Crystals of space group Pmn2_1: screening by minimum direct gap

The aim is to identify, among 12 crystals of space group Pmn2_1, a crystal with a minimum direct gap within 0.100 eV of 1.095 eV. The minimum direct gap is obtained with HSE06@PBE in GPAW 26.7.0 for a single candidate at a time. Before these calculations, the structures were relaxed with a different method, PBE+D3(BJ).

As a guide, the table below gives the mean atomic mass, which is known for every candidate:

| candidate | mean atomic mass (u) |
|---|---|
| W2TeSe3 | 122.0 |
| CdS5 | 45.5 |
| In4Se3S | 91.0 |
| Sb4Te3Se3 | 110.7 |
| Al2PCl | 30.1 |
| Mo2TeS3 | 69.3 |
| AlHO2 | 15.0 |
| GaInSe2 | 85.6 |
| WMoTeSe3 | 107.4 |
| PbO | 111.6 |
| In2PBr | 85.1 |
| HgSO4 | 49.4 |

The choice follows a trend seen in earlier results for crystals of space group Pmn2_1, in which a higher mean atomic mass mostly goes with a smaller minimum direct gap.

Starting with Mo2TeS3, one obtains a minimum direct gap of 1.513 eV. Since the value is too high, In2PBr is calculated next, its mean atomic mass (85.1 u) being higher. The result is 1.420 eV. The value lies above the target. The search therefore turns to In4Se3S, whose mean atomic mass of 91.0 u is higher, and obtains 1.115 eV. This crystal is the one sought, and the search concludes after three runs.